The task for Al2NiRu (P4/mmm) is to find the biaxial strain in the (001) plane that brings its mean nearest-neighbour distance to 2.5525 Å, within 0.0020 Å, using LAK calculations in VASP 6.6.1. Runs can be done at -1.6, -0.8, 0, +0.8 and +1.6 % only.

Starting point 0 % yields 2.5605 Å. Result too high at this point. It is known that stretching a crystal usually moves its atoms apart. Following that, -1.6 % was tried and gave 2.5431 Å. A straight line through the last two runs reaches the target near -0.74 %. The nearest available setting is -0.8 %, which gives 2.5515 Å. That is within tolerance, so the search stops here.